# Search for a target transverse speed of sound among crystals of three elements

The search covers 10 crystals of three elements, with the goal of a transverse speed of sound of 1.49 km/s to within 0.08 km/s. Candidates are calculated one by one with PBE as implemented in GPAW. The following table summarizes the mean nearest-neighbour distance of the candidates, as obtained in earlier calculations.

```
candidate         structure  mean nearest-neighbour distance (Å)
Ag4I3Cl               Pm-3m                                3.025
Al2InP3                P3m1                                2.408
SrTiO3                  R3m                                2.062
Si6SnPb                 R3m                                2.467
CsNaF2                 R-3m                                2.631
Y2Se2S                P-6m2                                2.771
MgZn3O4               Pm-3m                                2.155
Sc3PbC                Pm-3m                                2.467
BaTiO3     cubic perovskite                                2.182
Cd2HgTe3               Imm2                                2.859
```

Earlier results for crystals of three elements show that those with a larger mean nearest-neighbour distance mostly have a lower transverse speed of sound. This guides the choice of candidates.

The search begins with BaTiO3, and the calculation gives 4.25 km/s. The result lies above the target, so the search turns to Ag4I3Cl, whose mean nearest-neighbour distance of 3.025 Å is larger. Its calculated value is 1.26 km/s. A linear estimate from the last two results suggests a mean nearest-neighbour distance of roughly 2.960 Å. The closest remaining candidate is Cd2HgTe3 (2.859 Å), which yields 1.47 km/s. This is close enough to the target of 1.49 km/s, and the search among the crystals ends here.